# Searching point defects in crystals that contain selenium for a given change in volume per atom

A change in volume per atom of -0.755 %, to within 0.100 %, is wanted from among 10 point defects in crystals that contain selenium. The change in volume per atom is worked out in GPAW 26.7.0 with PBE+D3(BJ), one crystal at a time. From earlier calculations, the candidates have the following values of distance to the site's neighbours.

```
candidate	crystal structure	defect	mean distance to neighbours (Å)
NbSeS	P-6m2	Mo-doped, cell of 24 atoms	2.44
MoSe2	P6_3/mmc	12.5% Nb, +3% biaxial strain in the (0001) plane	2.57
Bi2Sb2Se3S3	R3m	Cl-doped, cell of 30 atoms	3.09
Ga3InSe2S2	P3m1	As-doped, cell of 32 atoms	2.42
TiSn2Se6	P-3m1	Ga-doped, cell of 36 atoms	2.61
TiMoSe2S2	P3m1	Bi-doped, cell of 36 atoms	2.88
GaInSeS	Cm	Cl-doped, cell of 36 atoms	2.76
Zr2HfSeS5	P3m1	Br-doped, cell of 36 atoms	2.78
HfTaW2Se8	P-6m2	12.5% P	2.65
MoSeS	P-3m1	Sb-doped, cell of 24 atoms	2.75
```

Among point defects in crystals that contain selenium, a larger distance to the site's neighbours has mostly gone with a larger change in volume per atom in earlier results. The search uses this as a guide, within point defects in crystals that contain selenium.

Sb-doped MoSeS is calculated first and gives 0.624 %. Above the target, so the search moves to a smaller distance to the site's neighbours. MoSe2 with 12.5% Nb, with 2.57 Å, gives -0.791 %. The crystal matches the target of -0.755 %, so no further crystals need checking.